The task is to pick, from 12 crystals that contain zinc, a crystal whose minimum direct gap is 0.591 eV, within 0.100 eV. The minimum direct gap is computed with PBE in CP2K, one candidate after another. The atomic positions and cell shapes were taken from a prior PBEsol relaxation.

For each candidate, the known mean atomic mass is given in the following table.

| candidate | structure | mean atomic mass (u) |
|---|---|---|
| MgSc4ZnO8 | F-43m | 28.4 |
| ZnCdW2O8 | P2 | 56.1 |
| Zn6Cd2Se3S5 | P3m1 | 63.4 |
| Zn3CdS4 | P3m1 | 54.6 |
| CdZnS2 | R3m | 60.5 |
| Zn2SeS | Cm | 60.4 |
| ZnPbPF | P4/nmm | 80.6 |
| Zn3SnO4 | Cm | 47.4 |
| Zn6CdHgS8 | P3m1 | 60.1 |
| MgZn4Te2Se3 | R3m | 77.8 |
| LiZn3SbO6 | R-3c | 38.3 |
| ZnPtF6 | R-3 | 46.8 |

Earlier results for crystals that contain zinc suggest that a higher mean atomic mass usually goes with a smaller minimum direct gap, and we use that to guide the choice. For the first calculation I took ZnPtF6. The result is 2.187 eV. That is too high, so the next candidate should have a higher mean atomic mass: MgZn4Te2Se3, with 77.8 u. It gives 0.600 eV. That is within tolerance, so this crystal is the answer to the search.